Which share of Ga replaced by Al brings the lattice parameter a of GaN (zinc blende) to 4.414 Å? We accept anything within 0.006 Å. To find out, we run PBEsol in ABINIT 10.8.3. Nothing between the listed points is computed. The available settings are 0, 25, 50, 75 and 100 %.

The search begins at 100 %, which gives 4.386 Å. At the extreme setting used first, the computed value is too low. The remaining settings lie on a single side, and 50 % is taken next. It gives 4.445 Å.

The last two runs define a straight line. That line reaches the target around 76 %. So we go to 75 %, which gives 4.415 Å. That result falls inside the tolerance. The search ends here, with three runs in total.